For HfTi4Se10 (P-3m1) I looked for the strain along [1-100] under uniaxial stress that gives a volume per atom of 21.303 Å³, accepting a deviation of up to 0.020 Å³. The calculations were done with PBE+D3(BJ) in VASP 6.6.1. I can run the calculation at -1.5, -0.75, 0, +0.75 and +1.5 % and at no other setting.

A first calculation at 0 % yields 21.207 Å³. The value so far is too low. Since stretching a crystal usually gives it more volume, I moved to +1.5 %, which gave 21.398 Å³.

A straight line through the last two runs reaches the target at about +0.75 %. The nearest available setting is +0.75 %, which gives 21.304 Å³. This is close enough to the target of 21.303 Å³, and the search ends after three runs.